For EuPd2Ge2 (P4/nmm), the biaxial strain in the (110) plane is adjusted until the mean nearest-neighbour distance comes to 2.6842 Å, within 0.0006 Å. The mean nearest-neighbour distance is calculated with PBE in VASP. Runs are available only at -1.5, -0.75, 0, +0.75 and +1.5 %.

The first run, at -0.75 %, gives 2.6726 Å.

So far the result is too low. Because stretching a crystal usually moves its atoms apart, the search moved to 0 %. That run gave 2.6826 Å.

The step went the right way. It did not reach the target, so +0.75 % is next. It gives 2.6840 Å.

The target of 2.6842 Å is reached within the tolerance. The search ends here after three runs.